## Setting the pressure to match a wanted density for Co7Pd6Pt (P4/mmm)

This search looks for the pressure that brings the density of Co7Pd6Pt (P4/mmm) to 11.25 g/cm³ within 0.04 g/cm³, using MACE with MACE-MPA-0. The set of settings that can be run is fixed to 0, 4, 8, 12 and 16 GPa.

Our first setting is 0 GPa, which gives 11.00 g/cm³. The current result is too low. It is known that pressure raises the density, so the search continues with 8 GPa. This gives 11.44 g/cm³. From the last two runs, a linear estimate lands at about 4.5 GPa. The closest setting we have is 4 GPa. There the value is 11.23 g/cm³. This is within the tolerance of the target, so the search stops here.